Calculations in VASP with LDA give the work function of one candidate at a time. The search covers 10 films with (111) faces. The target is 5.489 eV, within 0.070 eV.

The mean nearest-neighbour distance of every candidate is known from earlier calculations. Here they are.

| candidate | crystal structure | film | mean nearest-neighbour distance (Å) |
|---|---|---|---|
| LuYMg6(111) | – | 10 Å, Y at the surface | 3.100 |
| Al3Co(111) | – | 11 Å, Al at the surface | 2.533 |
| Ni(111) | fcc | 4.0 Å | 2.382 |
| In4Au3Si2(111) | – | 11 Å, Si at the surface | 2.781 |
| LiLuMg6(111) | – | 10 Å, Li at the surface | 3.053 |
| YSn3(111) | Cu3Au type | 8.0 Å | 3.160 |
| NiRu2(111) | – | 13 Å, Ni at the surface | 2.538 |
| Mg9CdAg2(111) | – | 8 Å, Ag at the surface | 2.984 |
| Al2In4Au3(111) | – | 11 Å, Al at the surface | 2.766 |
| Ni5Pd2(111) | – | 14 Å, Pd at the surface | 2.415 |

Earlier results for films with (111) faces show a trend. Those with a larger mean nearest-neighbour distance mostly have a smaller work function. This guides the choice.

Candidate one is Mg9CdAg2(111). Its calculated work function is 3.990 eV.

Too low. We move to a smaller mean nearest-neighbour distance and pick Ni(111) (2.382 Å). The result is 5.451 eV.

Close enough. This is the crystal with a result near 5.489 eV, and no more candidates are needed.